## Search among crystals of two elements for a given longitudinal speed of sound

Among 14 crystals of two elements, a crystal with a longitudinal speed of sound of 5.69 km/s is sought, within a tolerance of 0.10 km/s. Each candidate is calculated in turn, with PBE in VASP 6.6.1.

From previous calculations, the following values of the mean nearest-neighbour distance are known for the candidates.

| candidate | structure | mean nearest-neighbour distance (Å) |
|---|---|---|
| NiF2 | rutile | 2.03 |
| TaW | Imma | 2.77 |
| TiZn | R-3m | 2.80 |
| ZrAl3 | I4/mmm | 2.84 |
| LuAg | CsCl type | 3.08 |
| PdAs2 | Pa-3 | 2.48 |
| BeNi | CsCl type | 2.26 |
| MnS | rock salt | 2.55 |
| LaB6 | Pm-3m | 1.86 |
| CuO | rock salt | 2.12 |
| WC | zinc blende | 2.04 |
| SnSb | rock salt | 3.09 |
| Ta2Ir | I4/mcm | 2.70 |
| GaAs | Pa-3 | 2.45 |

Earlier results for crystals of two elements show that those with a larger mean nearest-neighbour distance mostly have a lower longitudinal speed of sound. This trend guides the choice of candidates here. Starting with SnSb, the result was 3.57 km/s. Too low. Following the rule of thumb, PdAs2 was chosen next for its smaller mean nearest-neighbour distance of 2.48 Å, and it gave 4.77 km/s. Drawing a straight line through the previous two results pointed to a mean nearest-neighbour distance of about 2.01 Å. Among those left, NiF2 (2.03 Å) was closest. Its result was 5.94 km/s. A linear estimate from the last two results placed the target at a mean nearest-neighbour distance of about 2.13 Å. The nearest candidate left was CuO (2.12 Å), which gave 5.70 km/s. This identifies the crystal in question, and no further candidates were examined.